## Matching a required Fermi velocity among crystals with the half-Heusler structure

Which of 12 crystals with the half-Heusler structure has a Fermi velocity of 7.7 ×10⁵ m/s, within 0.1 ×10⁵ m/s? The Fermi velocity is calculated with LDA in ABINIT, one candidate at a time.

Earlier calculations give the mean nearest-neighbour distance of each candidate:

| candidate | mean nearest-neighbour distance (Å) |
|---|---|
| MgAgBi | 2.8417 |
| InIrBi | 2.7886 |
| InIrP | 2.5953 |
| InNiSb | 2.6523 |
| MgCuBi | 2.7121 |
| MgNiBi | 2.6470 |
| InNiBi | 2.7176 |
| LiMgBi | 2.7682 |
| MgAgSb | 2.7735 |
| MgPdBi | 2.7591 |
| InIrAs | 2.6458 |
| CdAgSb | 2.8060 |

Among crystals with the half-Heusler structure, a larger mean nearest-neighbour distance has mostly gone with a higher Fermi velocity in earlier results, and the search uses this as a guide.

1. The search starts with InIrP, which gives 5.8 ×10⁵ m/s.
2. This is too low, so the next candidate has a larger mean nearest-neighbour distance: InNiBi, at 2.7176 Å. It gives 7.9 ×10⁵ m/s.
3. By a linear estimate, the target lies at a mean nearest-neighbour distance of about 2.7060 Å. The next candidate is MgCuBi, nearest at 2.7121 Å, with a result of 8.0 ×10⁵ m/s.
4. For MgCuBi, the result moved the wrong way. The mean nearest-neighbour distance is therefore not the only guide. Since the value lies above the target, InNiSb is chosen next for its smaller mean nearest-neighbour distance of 2.6523 Å. It yields 7.7 ×10⁵ m/s.

The result lies within the tolerance, so this crystal is the one sought. The search took four runs.